**Screening crystals of space group R3m for a set formation energy**

Here we ask which of 10 crystals of space group R3m comes within 0.0200 eV/atom of a formation energy of -0.3698 eV/atom. Calculations with PBE+D3(BJ) in Quantum ESPRESSO 7.5 are run for one candidate after another. For each candidate, the volume per atom is already known from earlier calculations. The values are collected in the following table.

```
candidate,volume per atom (Å³)
BiSb3Te6,31.943
Al2CuS4,18.375
InSbTe3,30.608
BiSb3S6,24.028
Al2B2AsN3,10.177
ZnCd2HgSe2S2,25.511
BiSb3Se6,26.648
AgAsNF,13.556
SnPbAs2,33.678
RbNaCl2O8,17.916
```

When choosing among crystals of space group R3m, it helps that a larger volume per atom has mostly gone with a higher formation energy in earlier results for such crystals. We let this guide the search. Our first calculation is for Al2B2AsN3, with a result of -0.6128 eV/atom. The value lies below the target, so we turn to RbNaCl2O8, whose volume per atom of 17.916 Å³ is larger. It comes out at -0.6016 eV/atom. That is too low, so next we take a crystal with a larger volume per atom: BiSb3S6, whose volume per atom is 24.028 Å³. It gives -0.3740 eV/atom. This crystal matches the target of -0.3698 eV/atom, so the search ends after three runs.